**Selecting among crystals that contain tin by Young's modulus**

Calculations with PET-MAD-S 1.6 in UPET are run on one candidate at a time to find which of 12 crystals that contain tin has a Young's modulus of 89.1 GPa, within 9.0 GPa.

The following table lists the candidates together with their mean nearest-neighbour distance, which earlier calculations had already provided.

```
candidate	mean nearest-neighbour distance (Å)
Al2Sn (CdI2 type)	2.8764
Si5Sn3 (P-43m)	2.4749
Cs4SnS4 (P-43m)	2.9073
Ge5Sn7 (Cm)	2.6329
Si4Ge6SnPb (Pmm2)	2.4446
Si2Ge3Sn (Cmc2_1)	2.4403
Zn3CuSiSn3P8 (C2)	2.3462
CdSnTeSe (P4/mmm)	2.9915
Si5Ge3Sn2 (Imm2)	2.4445
GeSn5N8 (R-3m)	2.0816
SiSnC3 (R3m)	1.8554
NbSiGe2Sn2C2 (P3m1)	2.1568
```

In earlier results for crystals that contain tin, a lower Young's modulus mostly appears together with a larger mean nearest-neighbour distance, and the search used this relation to decide which candidates to calculate.

The search begins with Si5Ge3Sn2, and the calculation gives 100.2 GPa. Being above the target, this calls for a larger mean nearest-neighbour distance. The next candidate is therefore Si5Sn3, whose mean nearest-neighbour distance of 2.4749 Å leads to 92.0 GPa. This crystal is the one that was looked for, and the search stopped here.